For ZrCrCN (R3m), the biaxial strain in the (0001) plane is sought at which the volume per atom equals 10.491 Å³ to within 0.009 Å³. The runs use SevenNet-0 in SevenNet. Calculations can be done at -1.5, -1, -0.5 and 0 % and at no other setting.

A first calculation at 0 % yields 10.668 Å³. It is known that stretching a crystal usually gives it more volume. With the current value too high, the search continues at -0.5 %, which yields 10.611 Å³. A straight line through the last two runs reaches the target at about -1.55 %. The nearest setting available is -1.5 %, which gives 10.493 Å³. This is within the tolerance, and the search ends.